# FeRuTe4 (P2/m): strain along [010] under uniaxial stress needed for a chosen volume per atom

For FeRuTe4 (P2/m), the strain along [010] under uniaxial stress is varied until the volume per atom is 21.15 Å³ within 0.02 Å³. Each run is an LDA calculation in the unnamed plane-wave code. Calculations are available at -1, 0, +1 and +2 % and at no other settings.

Starting at 0 %: 21.04 Å³. Next run: +2 %, chosen because the value is too low and stretching a crystal usually gives it more volume. It gives 21.25 Å³. A straight line through the last two runs reaches the target at about +1.0 %. The nearest available setting is +1 %, which gives 21.14 Å³. This is within the tolerance, so the search ends.

The runs, in the sequence they were carried out:

| strain (%) | volume per atom (Å³) |
|---|---|
| 0 | 21.04 |
| 2 | 21.25 |
| 1 | 21.14 |